### Pressure as a control on the mean nearest-neighbour distance of Os (hcp)

Calculations with PBEsol in CP2K are used to determine the pressure at which Os (hcp) has a mean nearest-neighbour distance of 2.6581 Å, to within 0.0006 Å. Calculations are available only at the following settings: 0, 1.5, 3, 4.5 and 6 GPa.

A first calculation at 3 GPa gives a value of 2.6641 Å. The current value is too high, and the physics offers a clear guide here: pressure usually brings the atoms closer together. Following this, the search turns to 4.5 GPa, where the value is 2.6613 Å. The last two runs, joined by a straight line, point to roughly 6.2 GPa. At 6 GPa, the closest setting available, the value is 2.6585 Å. With the result now inside the tolerance, the search ends. It required three runs in all.